## Adjustment of biaxial strain in the (0001) plane to reach a prescribed maximum atomic spin moment for VSnSe2S2 (P3m1)

For VSnSe2S2 (P3m1), the biaxial strain in the (0001) plane giving a maximum atomic spin moment of 1.195 μB within 0.004 μB is located with PBE+D3(BJ) calculations in VASP. Calculations can be carried out only at -1.6, -0.8, 0, +0.8 and +1.6 %.

The first run, at 0 %, gives 1.202 μB. Too high. A second run at +0.8 % is needed to establish the direction and gives 1.233 μB. The step was in the wrong direction. At −0.8 %, on the opposite side, 1.183 μB is obtained. The target of 1.195 μB is bracketed by the adjacent settings −0.8 % and 0 %, neither of which is close enough. The best available result is therefore 1.202 μB, from 0 %. A straight line between the two results reaches 1.195 μB at approximately −0.29 %.